A search of crystals that contain titanium for a prescribed shear modulus

Among 12 crystals that contain titanium, we seek a crystal whose shear modulus equals 24 GPa to within 5 GPa. Candidates are calculated one after the other with SevenNet-0, using SevenNet.

The following table lists the candidates together with their volume per atom, taken from earlier calculations.

| candidate | structure | volume per atom (Å³) |
|---|---|---|
| TiMnZnO4 | Imma | 11.6 |
| Ti6AlN7 | C2/m | 9.5 |
| HfTiCu3 | P4mm | 14.9 |
| HfTi2N3 | Immm | 10.4 |
| BaNaTi2O6 | P4/mmm | 12.5 |
| Ti2GeO6 | C2 | 18.4 |
| Ti2NbCN2 | Immm | 10.3 |
| Ti3CN2 | P-3m1 | 9.8 |
| ScTiAlBiO6 | R3 | 11.7 |
| Mg2TiGeO6 | R3 | 10.3 |
| La2TiBiO6 | R3 | 16.2 |
| Hf2TiCN2 | P3m1 | 11.3 |

In earlier results for crystals that contain titanium, the volume per atom and the shear modulus mostly move in opposite directions, a larger volume per atom corresponding to a lower shear modulus. This trend directs the search.

The first candidate is Ti2GeO6, whose shear modulus comes out as 17 GPa.

Being below the target, the result points to a crystal with a smaller volume per atom. For La2TiBiO6, with 16.2 Å³, the calculation gives 24 GPa.

The target is met by La2TiBiO6, whose result is 24 GPa. In all, two runs were required.